Question: at which thickness of a film with (10-10) faces does the surface energy of NbSiC2 (P6_3mc) reach 1.514 J/m², within 0.010 J/m²? We answer this with r2SCAN calculations in the unnamed plane-wave code. Runs can be done at 5.5, 8.2, 11 and 13.7 Å and nowhere else. Any answer has to come from one of these settings.

Starting point: 13.7 Å. This gives 1.479 J/m². The opening run used one end of the settings. Its value is below what we want. Only the settings on one side can help now. With 11 Å, the result is 1.510 J/m². That is within the tolerance of the target. The search ends here.